The aim was to find the pressure at which the lattice parameter a of ZnCdO2 (P3m1) came to 3.163 Å, within 0.010 Å. The runs used PBEsol in Quantum ESPRESSO 7.5. Only a fixed set of settings was available for the simulations: 0, 5, 10 and 20 GPa.

Starting at 0 GPa, the calculation returned 3.378 Å.

The value so far was too high. Since pressure usually shortens the lattice parameters, the next run used 10 GPa, which gave 3.265 Å.

A linear estimate from the last two runs put the target near 19.0 GPa, so the run was made at 20 GPa, the closest setting available. It gave 3.162 Å.

That was close enough to 3.163 Å, and the search ended after three runs.